Setting the surface energy of ZrCo2Si2 (I4/mmm) by adjusting the thickness of a film with (100) faces

For ZrCo2Si2 (I4/mmm), I determine with PBE calculations in SIESTA 5.4.2 the thickness of a film with (100) faces at which the surface energy comes to 2.692 J/m² within 0.009 J/m². Calculations were feasible at 3.7, 5.6, 7.4 and 9.3 Å and at no other setting.

A first calculation at 9.3 Å results in 2.710 J/m². I began at an extreme of the setting range and obtained a value above the target. That left settings on one side only, and I continued with 7.4 Å, which yielded 2.708 J/m².

Moving on in the same direction to 5.6 Å, since the last step fell short, I find 2.686 J/m². This matches the target of 2.692 J/m² within the tolerance, so I stopped the search after three runs.